Using VASP 6.6.1 with LAK, the minimum direct gap was computed candidate by candidate to find which of 11 crystals that contain chlorine comes to 2.942 eV within 0.100 eV. The geometries used here come from an earlier relaxation with r2SCAN.

The mean atomic mass is already known for every candidate and is listed below.

| candidate | mean atomic mass (u) |
|---|---|
| CsRbIn2Cl6 (F-43m) | 66.1 |
| Cs3BrCl2 (P-3m1) | 91.6 |
| CsRbSnI5Cl (Imm2) | 111.9 |
| Cs2CdSnBr2Cl4 (I4/mmm) | 79.9 |
| LiCl (rock salt) | 21.2 |
| CsLuBr2Cl2 (R3m) | 89.8 |
| CsAgCl2 (P4/nmm) | 77.9 |
| YClO (P4/nmm) | 46.8 |
| CsRbAl2Cl6 (F-43m) | 48.5 |
| BaCSNCl (P2_1/m) | 46.2 |
| Li5Cl2F3 (R-3m) | 16.3 |

Among crystals that contain chlorine, a higher mean atomic mass has mostly gone with a smaller minimum direct gap in earlier results, and the choice of candidates follows this trend. The search opens with CsRbIn2Cl6, whose minimum direct gap comes out at 2.459 eV. Below target. Next is CsRbAl2Cl6, chosen for its lower mean atomic mass (48.5 u), with the result 2.959 eV. The search thus ends with this crystal, which meets the target within the tolerance.